## Search over pressure for the wanted band gap of SrHfO3 (cubic perovskite)

We want the pressure at which the band gap of SrHfO3 (cubic perovskite) comes to 5.51 eV, give or take 0.01 eV, and we are finding it with G0W0@PBE in ABINIT. Before these calculations, we relaxed all structures with PBE. Only 0, 2, 4 and 8 GPa are open to us as settings for the runs.

Starting from 0 GPa, we get 5.48 eV.

A value that is too low from the very end of the range narrows things down to one side. Our next run therefore used 4 GPa, and it returned 5.55 eV.

A straight line through the last two runs reaches the target at about 1.7 GPa. The nearest setting we can use is 2 GPa, which gives 5.52 eV.

That is within the tolerance, so the search ends here after three runs.